For AlP (zinc blende), the aim is a mean nearest-neighbour distance of 2.4023 Å, within 0.0030 Å, and the biaxial strain in the (110) plane needed for it is sought through calculations with GFN1-xTB in tblite. Runs could be performed at -0.8, 0, +0.8 and +1.6 % and at no other settings.

The first run, at 0 %, gives 2.4081 Å.
The value so far was too high. Since stretching a crystal usually moves its atoms apart, the next run moved to −0.8 %, which gave 2.3943 Å.
For the neighbouring settings −0.8 % and 0 %, the results fall on either side of 2.4023 Å and both lie outside the tolerance. 0 % is the closer, with 2.4081 Å. A straight line between the two results meets the target at about −0.34 %.